**Crystals of space group Fmm2 screened for a given longitudinal speed of sound**

The longitudinal speed of sound was to come to 4.604 km/s, within 0.100 km/s, for one of 10 crystals of space group Fmm2. The candidates were calculated singly with PBEsol in VASP. Values of the volume per atom from earlier calculations are given below for all candidates.

```json
[
  {"candidate": "Na4Mg2Se3S", "volume per atom (Å³)": 26.896},
  {"candidate": "Al3Cu2Sn", "volume per atom (Å³)": 15.823},
  {"candidate": "Al2B2P3N", "volume per atom (Å³)": 13.396},
  {"candidate": "In2CdSnAs2P2", "volume per atom (Å³)": 26.648},
  {"candidate": "Si2GeSn", "volume per atom (Å³)": 25.258},
  {"candidate": "Si3Sn", "volume per atom (Å³)": 24.540},
  {"candidate": "Na4Mg2SeS3", "volume per atom (Å³)": 25.296},
  {"candidate": "Si3Pb", "volume per atom (Å³)": 25.556},
  {"candidate": "Si3Ge", "volume per atom (Å³)": 21.814},
  {"candidate": "Mg2Hg2Se3S", "volume per atom (Å³)": 26.557}
]
```

For crystals of space group Fmm2, a larger volume per atom had mostly gone with a lower longitudinal speed of sound in earlier results, and this was used to decide which candidate to try. The search began with Si2GeSn, which gave 5.137 km/s. The value was above the target. A larger volume per atom was needed, and Na4Mg2Se3S, at 26.896 Å³, gave 3.928 km/s. A linear estimate from the last two results pointed to a volume per atom of about 25.980 Å³. The nearest remaining candidate was Si3Pb (25.556 Å³), which gave 4.590 km/s. This was the crystal that was sought, and the search stopped after three runs.